Tuning the volume per atom of ZnO (wurtzite) by varying the strain along [11-20] under uniaxial stress

Using PBEsol in the unnamed code, we searched for the strain along [11-20] under uniaxial stress at which the volume per atom of ZnO (wurtzite) came to 11.764 Å³, within 0.005 Å³. We were able to run the calculations at -1.5, -0.75, 0, +0.75 and +1.5 % and at no other settings.

A first run was made at 0 %. It gave 11.778 Å³.

At this point the value was too high. From physics, stretching a crystal usually gives it more volume. Following this, -0.75 % was run next and gave 11.754 Å³. Although the target of 11.764 Å³ fell between the results of -0.75 % and 0 %, neither of these neighbouring settings came within the tolerance, so the search found no setting. The nearest result was 11.754 Å³, obtained with -0.75 %. Linear interpolation placed the target at roughly -0.44 %.